Finding a crystal with a chosen volume per atom among crystals of space group Fm-3m

We look for a crystal with a volume per atom of 24.7 Å³, give or take 0.6 Å³, among 10 crystals of space group Fm-3m. Each candidate is calculated in turn with PBE+D3(BJ) in VASP. The mean atomic mass is known beforehand for all candidates and is given in the following table.

```
candidate  mean atomic mass (u)
AlNi3                        51
KRe3                        149
Sn3Se                       109
SiH8N2F6                     10
GaSb3                       109
Ti3Al                        43
RbRe3                       161
SnTe3                       125
K2LiAlH6                     12
Li3Bi                        57
```

In crystals of space group Fm-3m, as earlier results show, the volume per atom is mostly larger when the mean atomic mass is higher. This served as our guide in the search.

The search begins with Ti3Al. Its volume per atom is 15.9 Å³.

The last result falls short, so we go to SnTe3, where the mean atomic mass is higher (125 u). The calculation gives 26.1 Å³.

Too high, so we move to a lower mean atomic mass. The candidate GaSb3 has 109 u and gives 24.2 Å³.

This is the crystal we were looking for, so the search ends here.